Selecting from films with (11-20) faces by surface energy

Aim of this series: pick out, from 13 films with (11-20) faces, a crystal with a surface energy of 1.165 J/m² within 0.080 J/m², calculating one candidate at a time with PET-OMAD-S in UPET. Known from previous calculations, the mean nearest-neighbour distance of the candidates was as follows.

```
candidate         crystal structure   film  mean nearest-neighbour distance (Å)
SiPbC2(11-20)                   R3m  3.4 Å                                1.870
Cd5Te4S(11-20)                  R3m  6.7 Å                                2.684
Al4Bi2SbP(11-20)               P3m1  4.3 Å                                2.544
Zn4CdTe5(11-20)                 R3m  6.5 Å                                2.610
HgCdSe2(11-20)                 P3m1  4.3 Å                                2.558
Mg4TeSe3(11-20)                 R3m  8.7 Å                                2.546
TiWC(11-20)                    P3m1  6.0 Å                                2.049
KBiS2(11-20)                   R-3m  6.2 Å                                2.847
CaScTlN2(11-20)                 R3m  3.4 Å                                2.083
TiTaSi2(11-20)                P-6m2  7.3 Å                                2.576
CuAg(11-20)                    R-3m  6.9 Å                                2.565
MgGeSb2(11-20)                 P3m1  6.6 Å                                2.652
TaSiC2(11-20)                  P3m1  8.0 Å                                1.916
```

Previous results for films with (11-20) faces had shown that the surface energy was mostly lower where the mean nearest-neighbour distance was larger. This was used to pick candidates.

The search began with Zn4CdTe5(11-20). Result: 0.309 J/m². Too low, so a crystal with a smaller mean nearest-neighbour distance was taken next: Al4Bi2SbP(11-20) (mean nearest-neighbour distance 2.544 Å). It gave 0.438 J/m². Fitting a straight line to the last two results pointed to a mean nearest-neighbour distance of about 2.172 Å. Next was CaScTlN2(11-20), with 2.083 Å, the nearest available. Result: 1.124 J/m². That matched the target of 1.165 J/m² within the tolerance, and the search among crystals stopped here.